### Tuning the mean nearest-neighbour distance of SrCeO3 (P3m1) by biaxial strain in the (0001) plane

For SrCeO3 (P3m1), we look for the biaxial strain in the (0001) plane that gives a mean nearest-neighbour distance of 2.321 Å within 0.001 Å. The mean nearest-neighbour distance is calculated with PBE, using VASP. The available settings are 0, +0.8, +1.6 and +2.4 %. Values between them cannot be run.

At +0.8 %, the first run gives 2.313 Å.

At this point the result is too low. It is known that stretching a crystal usually moves its atoms apart. Applying this, the next setting is +2.4 %, and the run gives 2.321 Å. The result meets the target of 2.321 Å within the tolerance. The search stops here.